## Finding the share of Nb replaced by V that gives NbB2 (P6/mmm) a wanted Young's modulus

For NbB2 (P6/mmm) I look for the share of Nb replaced by V that brings the Young's modulus to 480 GPa within 4 GPa. The runs are PET-OMAD-S calculations done in UPET. For this question I am restricted to runs at 0, 33.3, 66.7 and 100 %.

Beginning with 100 %, I get 550 GPa. I began at an extreme setting, and the value came out too high. That leaves the settings on a single side, and of these I take 66.7 % next. The result is 478 GPa. This is within the tolerance, so I stop here. Exactly 480 GPa would, by interpolation between the runs, lie at about 67.6 %.